## Crystals that contain antimony selected by their effective electron mass

The aim is to find, among 12 crystals that contain antimony, a crystal with an effective electron mass of 1.06 mₑ, allowing 0.04 mₑ. Calculations with PBE in GPAW are done for one candidate after another.

Earlier calculations give the minimum direct gap of each candidate, as listed in the following table.

\begin{tabular}{lr}
\hline
candidate & minimum direct gap (eV) \\
\hline
Al3Ga2Sb3As2 (Cm) & 0.39 \\
Al4SbAs2P (Amm2) & 0.72 \\
K2CuSb (Cmcm) & 1.29 \\
Fe2SbAsS2 (Pc) & 0.75 \\
KNa2SbBr6 (P4/m) & 0.88 \\
NaSbO3 (P4/mbm) & 1.54 \\
Pb2SbCl (P3m1) & 0.70 \\
Sc2GaIn2Sb5 (Imm2) & 0.60 \\
Al2GaSb3 (I-4m2) & 0.62 \\
Cs3BiSbCl9 (P3m1) & 2.85 \\
Al2Ga4Sb3P3 (P-4m2) & 0.30 \\
ScPtSb (half-Heusler) & 0.70 \\
\hline
\end{tabular}

Earlier results give a useful pointer here: among crystals that contain antimony, those with a larger minimum direct gap tend, in most cases, to have a larger effective electron mass as well.

Starting with Al2GaSb3, we obtain an effective electron mass of 0.05 mₑ.

As the value is too low, the next candidate should have a larger minimum direct gap. For Cs3BiSbCl9, with 2.85 eV, the calculation gives 1.07 mₑ.

The search thus ends with this crystal, which matches the target of 1.06 mₑ within the tolerance. In total it took two runs.